Target: a formation energy of -1.0868 eV/atom ± 0.0070 eV/atom for AlMo4S8 (F-43m). Runs with PBEsol in SIESTA vary the share of Mo replaced by W until the target is met. Runs are possible only at 0, 25, 50, 75 and 100 %.

The first run, at 50 %, gives -1.0148 eV/atom. The value is too high. To learn which way it moves, we run at 100 % as well and obtain -0.9369 eV/atom.

A straight line through the last two results puts the target at roughly 4 %. At 0 %, the nearest setting available, the value is -1.0835 eV/atom. The value falls within the tolerance. No further run is needed.